Using VASP at the PBEsol level, we searched for the share of Al replaced by In giving AlP (NiAs type) a lattice parameter c of 6.3782 Å, within 0.0300 Å. The settings open to us are limited to 0, 12.5, 62.5, 75 and 100 %.

The first run, at 75 %, gives 6.4452 Å. Too high, but a single run gives no direction, so we added a run at 12.5 %. It gives 5.8679 Å. Linearly, the target should lie near 68 %. The closest setting available is 62.5 %, and it gives 6.3652 Å. That is within the tolerance of the target, so the search stops here.

The table below summarises each run in turn, in the order carried out.

| share replaced (%) | c (Å) |
|---|---|
| 75 | 6.4452 |
| 12.5 | 5.8679 |
| 62.5 | 6.3652 |